This entry looks for a volume per atom of 27.313 Å³, to within 0.800 Å³, among 12 crystals of three elements, calculating one candidate at a time with r2SCAN+D3(BJ) in VASP 6.6.1.

Known mean atomic mass for all candidates:

```
candidate,structure,mean atomic mass (u)
Sb2Te2Se,R3m,116
In5BiS9,Cm,71
MgGeN2,Pna2_1,31
BiSb3S8,Cm,69
HgCdTe2,P-4m2,142
TiNbS4,P-3m1,45
In5As4P,I-4m2,90
CdH2O2,P-3m1,29
MgGeO3,R-3,29
TaSnSe4,P-3m1,103
MoSeS,C2/m,69
TaMoS4,P-6m2,68
```

For crystals of three elements, past results show a higher mean atomic mass usually together with a larger volume per atom. Candidates are picked accordingly. BiSb3S8 is calculated first and gives 23.819 Å³. Too low. Next is In5As4P, which has a higher mean atomic mass (90 u), giving 27.523 Å³. That matches the target within tolerance, and the search ends with this crystal.